We searched for the biaxial strain in the (0001) plane at which LiAlS2 (P3m1) had an in-plane stress of -3.44 GPa, allowing a deviation of 0.30 GPa. All runs used PBEsol in Quantum ESPRESSO 7.5. We restricted ourselves to -3, -1.5, +1.5 and +3 %, because no calculations could be carried out at any other setting.

Our first run was at -1.5 %. It gave -1.70 GPa. At this point the value was too high. We knew that more stretching needs more tensile stress, so we chose -3 % as the next setting, on the side that this pointed to. It gave -3.58 GPa. That met the target: at -3 % the value was -3.58 GPa. We needed two runs in total to reach -3.44 GPa. By interpolating between the runs, we found that the value would be exactly -3.44 GPa at about -2.89 %.